Target: a minimum direct gap of 0.68 eV, tolerance 0.10 eV, among 10 crystals of space group R3m. The calculations use PBEsol in CP2K 2026.2 and treat one candidate at a time.

Earlier calculations give the volume per atom of each candidate:

\begin{tabular}{lr}
\hline
candidate & volume per atom (Å³) \\
\hline
ZnCd4Te5 & 33.55 \\
BaSrTi2O6 & 12.49 \\
HfPbO3 & 14.05 \\
AlGa4As2P3 & 21.50 \\
Zn5Te2Se2S & 24.32 \\
GeSnTeSe & 27.32 \\
HfTiPb2O6 & 13.17 \\
SrZrO3 & 14.35 \\
Al4InP5 & 21.71 \\
GaAlAs2 & 23.39 \\
\hline
\end{tabular}

In crystals of space group R3m, a larger volume per atom usually comes with a smaller minimum direct gap, according to earlier results. The search relies on this.

The first calculation treats HfPbO3 and yields 2.72 eV. The value is too high. Next comes Zn5Te2Se2S, with a larger volume per atom of 24.32 Å³, and it gives 0.21 eV. The last two results, joined by a straight line, call for a volume per atom near 22.40 Å³. Among the candidates left, Al4InP5 at 21.71 Å³ comes nearest and gives 1.93 eV. From a straight line through the last two points, the target falls at a volume per atom of about 23.61 Å³. We take GaAlAs2 (23.39 Å³), the nearest one left, and get 0.64 eV. This is the crystal sought. The search takes four runs in all.